The aim is to find, among 12 crystals that contain sulfur, one with a minimum direct gap of 2.3 eV within 0.1 eV. Candidates are calculated one by one using LDA in FLEUR MaX-R8.1. These calculations start from structures that had already been relaxed with PBEsol.

The table below gives the known mean atomic mass of every candidate.

| candidate | structure | mean atomic mass (u) |
|---|---|---|
| Na2S | antifluorite | 26.01 |
| GePbSeS | Pmn2_1 | 97.72 |
| ZnS | wurtzite | 48.72 |
| NaNbSO2 | P4/mmm | 35.99 |
| Hf2SN2 | Immm | 83.41 |
| ZnS | zinc blende | 48.72 |
| Zn6TeSe3S2 | P3m1 | 68.41 |
| MgSc2S4 | spinel | 34.64 |
| ZnAl2S4 | spinel | 35.37 |
| K2BaS2 | P-3m1 | 55.93 |
| Mg3HgTe3S | P3m1 | 86.05 |
| ZnCd2Te2S | I-4m2 | 96.24 |

The choice of candidate is guided by earlier results for crystals that contain sulfur: in these, the mean atomic mass and minimum direct gap mostly move in opposite directions, so a higher mean atomic mass points to a smaller minimum direct gap. The calculation for Mg3HgTe3S, the first candidate, yields a minimum direct gap of 0.5 eV. As the value falls short of the target, a crystal with a lower mean atomic mass is chosen next. This is MgSc2S4, at 34.64 u, and the result is 1.4 eV. Since the value is too low, Na2S is tried next because of its lower mean atomic mass of 26.01 u. Its result is 2.3 eV. This is the crystal the search was looking for, so it ends here.